For GaNi5P (P4/mmm), which biaxial strain in the (100) plane gives an in-plane stress of -5.268 GPa within 0.500 GPa? Calculations with HSE06 in the unnamed plane-wave code answer this. The run grid is fixed at -1.6, -0.8, +0.8 and +1.6 %. Points between these settings cannot be run.

First run, at +1.6 %: 4.206 GPa. Current result: too high. From physics, more stretching needs more tensile stress. So the search moves to +0.8 %. Result: 2.316 GPa. By a straight line through the last two results, the target lies at about -2.41 %. Closest setting: -1.6 %. It gives -5.272 GPa. That meets the target of -5.268 GPa within the tolerance. No further runs are needed.